Biaxial strain in the (100) plane as a control on the band gap of AlGaAsP (Pmm2)

We ask at which biaxial strain in the (100) plane the band gap of AlGaAsP (Pmm2) reaches 2.085 eV, within 0.008 eV, and answer with QSGW calculations in VASP 6.6.1. The structures come from an earlier relaxation with PBEsol. We restrict the search to 0, +0.75, +1.5 and +2.25 %, since these are the only settings at which a run is possible.

We start with +1.5 % and obtain 2.027 eV. The result is below the target. To find the direction, we run at +0.75 % as well, and obtain 2.087 eV. This is within the tolerance, so the search stops here. For exactly 2.085 eV, interpolation between the runs suggests about +0.775 %.